I want to find which of 11 films with (100) faces has an ionisation energy of 4.79 eV, within 0.10 eV. I calculate the ionisation energy for one candidate at a time with PBEsol in GPAW 26.7.0. All geometries come from an earlier relaxation with r2SCAN.

The band gap for every candidate is known from previous runs. Here they are:

\begin{tabular}{lrrr}
\hline
candidate & crystal structure & film & band gap (eV) \\
\hline
ZrHfS4(100) & I-4m2 & 5.1 Å & 1.21 \\
NaNO2(100) & Imm2 & 5.3 Å & 2.23 \\
In2AsN(100) & Pmn2\_1 & 7.8 Å & 0.78 \\
Cd3SeS2(100) & Imm2 & 6.3 Å & 1.68 \\
AlGa2P3(100) & C2 & 11.6 Å & 1.17 \\
SnSiO4(100) & P-42\_1m & 9.1 Å & 1.87 \\
ZrSO(100) & P4/nmm & 9.0 Å & 1.54 \\
CsCSN(100) & Pnma & 15.9 Å & 4.20 \\
Ga2O3(100) & C2/m & 17.9 Å & 2.09 \\
Sn3TeSe2(100) & Immm & 8.7 Å & 0.48 \\
Si2Sn(100) & I-4m2 & 8.2 Å, H-capped & 0.82 \\
\hline
\end{tabular}

For films with (100) faces, earlier results suggest that when the band gap is larger, the ionisation energy is mostly higher as well. That guides my next pick.

For AlGa2P3(100), the first candidate, the result is 5.39 eV. Too high. I moved to In2AsN(100), whose band gap is smaller (0.78 eV), and got 5.07 eV. Above target. Next candidate: Sn3TeSe2(100), band gap 0.48 eV, which is smaller. It gives 4.31 eV. The search turns up nothing further. What I have so far, together with the rule behind the search, places the wanted band gap between 0.48 eV and 0.78 eV. I have no untried candidate in that range. My closest result remains 5.07 eV, for In2AsN(100).